# Finding the biaxial strain in the (0001) plane that gives WMoN2 (P-3m1) a chosen mean nearest-neighbour distance

Which biaxial strain in the (0001) plane gives WMoN2 (P-3m1) a mean nearest-neighbour distance of 2.1976 Å? A deviation of up to 0.0008 Å is accepted. The mean nearest-neighbour distance is calculated with PET-OMat-S in UPET. The available settings are 0, +0.8, +1.6 and +2.4 %. No others can be computed.

A first calculation at +0.8 % gives 2.1928 Å. The value so far is too low. Since stretching a crystal usually moves its atoms apart, the next setting is +1.6 %. It gives 2.1979 Å. Close enough to the target of 2.1976 Å. The search ends after two runs. An interpolation between runs puts exactly 2.1976 Å at about +1.553 %.